**Share of Ga replaced by In needed to reach a target lattice parameter c for GaAlN2 (Cm)**

Sought here is the share of Ga replaced by In that gives GaAlN2 (Cm) a lattice parameter c of 5.570 Å within 0.020 Å. The values come from PBE in VASP. Runs are possible only at 0, 25, 50, 75 and 100 %.

At 100 %, the first run gives 5.827 Å. Too high: that was the outcome of the first run, made at the end of the available range. With the search now confined to one side, 75 % is tried next and gives 5.740 Å. Following a straight line through the last two runs leads to about 26 %. At 25 %, nearest to that, the result is 5.570 Å. The target of 5.570 Å is met within the tolerance, and the search is complete after three runs.